**Adjustment of strain along [1-100] under uniaxial stress to reach a prescribed minimum direct gap for Ga5As2P3 (R3m)**

At which strain along [1-100] under uniaxial stress does the minimum direct gap of Ga5As2P3 (R3m) come to 0.697 eV, within 0.008 eV? This is answered by PBE calculations carried out in VASP 6.6.1. Only -4.5, -3, -1.5 and 0 % are supported as settings for new runs.

The calculation at -1.5 % yields 0.756 eV. Since the result is too high and one run does not show the direction, 0 % is tried next. The result is 0.793 eV.

From a straight line through the last two results, the target is expected at about -3.9 %. The run at -4.5 %, the nearest possible, gives 0.634 eV. The linear estimate based on the last two runs is -2.7 %. Taking the nearest available setting, -3 %, yields 0.702 eV. Since the target is reached within the tolerance, the search is complete.